Searching among crystals of three elements for a given maximum zone-centre phonon frequency without LO shift

Task: among 15 crystals of three elements, find one with a maximum zone-centre phonon frequency without LO shift of 3425.95 cm⁻¹ ± 20.00 cm⁻¹. Each candidate is calculated separately with PBE+D3(BJ) in VASP. The volume per atom of each candidate is known from earlier calculations:

```
candidate  structure  volume per atom (Å³)
ZrNCl           R-3m                17.180
LiH2N           Fddd                 7.384
GdAlO3          P3m1                12.311
CaCdI4          C2/m                37.484
Mo3SnS8        P-6m2                18.342
Be3CS           P3m1                10.146
PtSn2S6        P-3m1                20.833
Hf3Se2S4        P3m1                22.411
SnSeS             Cc                28.151
WTeSe         P6_3mc                21.923
ZrSnS4          P2/m                22.301
CaMg2Cl6        C2/m                23.832
ZnSnO2          P3m1                15.350
GaInTe2       P6_3mc                32.565
TiPbI6            R3                38.312
```

In earlier results for crystals of three elements, volumes per atom and maximum zone-centre phonon frequencies without LO shift mostly move in opposite directions: a larger volume per atom, a lower maximum zone-centre phonon frequency without LO shift. The selection follows this trend. First run: GaInTe2, giving 246.28 cm⁻¹. Below the target. Next is LiH2N, whose volume per atom is smaller at 7.384 Å³, with a result of 3417.75 cm⁻¹. This is the crystal that was looked for. Total: two runs.